Picking out a crystal with the right formation energy from crystals of four elements

Which of these 15 crystals of four elements has a formation energy of -2.512 eV/atom, to within 0.090 eV/atom? To find out, we calculate the formation energy for one candidate at a time, using PBE in VASP. The table below lists the mean nearest-neighbour distance of each candidate, known from earlier calculations.

```
candidate           mean nearest-neighbour distance (Å)
Ba2ScNbO6 (Fm-3m)                                  2.21
MgZnSiO4 (C2/m)                                    1.79
MgCd2SnO4 (Amm2)                                   2.08
Mg6ZnSnSe8 (C2/m)                                  2.75
LiMg6GaO8 (P4/mmm)                                 2.04
LiLaSn2O6 (I-42m)                                  2.15
MgZnTeSe (P3m1)                                    2.61
Al2In2AsP3 (Amm2)                                  2.46
GeSnSb4Te8 (P2/m)                                  2.99
Si3GeSn2N8 (C2)                                    1.80
Al3InAg4Te8 (C2)                                   2.71
Ti2Nb2MoC5 (R-3m)                                  2.19
TiTaAlC (R3m)                                      2.32
TiTa2WSi4 (Pmm2)                                   2.63
HfSi2SnO8 (Cmmm)                                   1.86
```

When we choose among the candidates, a pattern from earlier results helps. In crystals of four elements, those with a larger mean nearest-neighbour distance mostly also have a higher formation energy.

The first candidate is Al3InAg4Te8. Its formation energy comes out as -0.339 eV/atom.

To bring the value down, a crystal with a smaller mean nearest-neighbour distance is needed. HfSi2SnO8, with a mean nearest-neighbour distance of 1.86 Å, gives -2.449 eV/atom.

This falls within the tolerance, so the search is complete after two runs, and this crystal is our answer.